# Adjusting biaxial strain in its plane to bring Sb2Te2Se (single layer) to a target ionisation energy

Question: at which biaxial strain in its plane does the ionisation energy of Sb2Te2Se (single layer) reach 5.037 eV, within 0.006 eV? I answer it with PBEsol calculations in GPAW. My calculations are restricted to 0, +1, +2 and +4 %, so the answer has to come from those runs.

First run at 0 %: 5.004 eV. My first run was at one end of the range of settings, and its value came out too low. That leaves only settings on one side, so I ran +2 % next. It gives 5.066 eV. A straight line through the last two runs reaches the target at about +1.1 %. The nearest available setting is +1 %, which gives 5.034 eV. That is within the tolerance, so I stop here after three runs.